**Dependence of the density of K5AuAsP (P6_3mc) on biaxial strain in the (0001) plane**

The question addressed here is at which biaxial strain in the (0001) plane the density of K5AuAsP (P6_3mc) comes to 3.334 g/cm³ within 0.010 g/cm³. Calculations with PBEsol+D3(BJ) in SIESTA provide the answer. Runs can be carried out at -1.2, 0, +1.2 and +2.4 %, and at no other setting.

At -1.2 %, the initial run gives 3.482 g/cm³. The value obtained so far is too high. Since stretching a crystal usually lowers its density, the next run uses 0 %, which gives 3.407 g/cm³. Following a straight line through the two latest results leads to about +1.2 %. The nearest setting, +1.2 %, produces 3.340 g/cm³. This satisfies the tolerance, which concludes the search.